At which biaxial strain in the (100) plane does the volume per atom of ZrO2 (Pca2_1) reach 11.574 Å³, within 0.020 Å³? PET-MAD-S 1.6+D3(BJ) calculations in UPET are used to find out. Runs are available only at 0, +1, +2 and +3 %.

We begin at 0 % and obtain 11.276 Å³. The last result is too low. Given that stretching a crystal usually gives it more volume, the search continues with +1 %. The result there is 11.422 Å³. A straight line through the last two runs reaches the target at about +2.0 %. The nearest available setting, +2 %, gives 11.574 Å³. The value falls inside the tolerance, and the search ends here.